**Crystals of three elements: finding a crystal by its effective hole mass**

Task: pick out, from 15 crystals of three elements, one with an effective hole mass of 1.117 mₑ (within 0.050 mₑ). The effective hole mass comes from PBEsol runs in Quantum ESPRESSO, one crystal per run. We start from known values. Earlier calculations give the band gap listed here for each candidate.

| candidate | band gap (eV) |
|---|---|
| MgZn5O6 (C222) | 1.033 |
| Ca2SnO4 (I4/mmm) | 2.934 |
| CsBaH3 (cubic perovskite) | 1.892 |
| Li2HF (C2/m) | 4.806 |
| LiInO2 (P-6m2) | 0.594 |
| Cu4Br3Cl (P-43m) | 0.451 |
| Mg4H5F3 (Imm2) | 4.159 |
| NaTlO2 (R-3m) | 0.643 |
| CsRbI2 (P-3m1) | 3.792 |
| ZnSiAs2 (I-42d) | 1.028 |
| TaRuAs (half-Heusler) | 0.536 |
| CsAgO (I4/mmm) | 1.420 |
| MgSiN2 (I-42d) | 3.380 |
| LiAlTe2 (I-42d) | 2.204 |
| AlGa3P4 (I-42m) | 1.482 |

In crystals of three elements, band gap and effective hole mass mostly move together. Those with a larger band gap tend to have a larger effective hole mass. We choose with this in mind.

1. Cu4Br3Cl comes first. Its effective hole mass is 0.426 mₑ.
2. Too low. The next candidate should have a larger band gap. We take LiAlTe2 (2.204 eV), which gives 0.410 mₑ.
3. Against the rule of thumb, LiAlTe2 takes us further from the target. The band gap is clearly not the only factor. We keep going. A larger band gap should bring the value up. So we try Mg4H5F3, at 4.159 eV. The result is 1.246 mₑ.
4. The last two results, joined by a straight line, point to a band gap of roughly 3.857 eV. Next: CsRbI2 (3.792 eV), result 1.141 mₑ.

That matches 1.117 mₑ. The search ends after four runs.